For Ba2TiSnO6 (P4/mmm), the task is to find the biaxial strain in the (001) plane at which the density comes to 6.581 g/cm³, give or take 0.010 g/cm³. The runs were done with PBE in CP2K 2026.2. Since the calculations can only be done at -3, -2, -1 and 0 %, the question really comes down to which of these settings gets closest.

A first run at -1 % gives 6.412 g/cm³. The current result is too low, and stretching a crystal usually lowers its density. Putting those two together, the next setting to try was -3 %. It gave 6.580 g/cm³. This is close enough to the target of 6.581 g/cm³, and the search ends after two runs.